**Search over biaxial strain in the (001) plane for a target density of MgCoO2 (Pmc2_1)**

The task was to determine at which biaxial strain in the (001) plane MgCoO2 (Pmc2_1) has a density of 4.19 g/cm³ to within 0.01 g/cm³. I answered it with PBEsol runs in VASP 6.6.1. I can only run calculations at the following settings: -2.25, -1.5, -0.75 and 0 %.

At 0 %, the first result was 4.14 g/cm³.

The value so far is too low. Since stretching a crystal usually lowers its density, I moved to −1.5 %, which gave 4.20 g/cm³.

With 4.20 g/cm³ at −1.5 %, the target of 4.19 g/cm³ is met after two runs.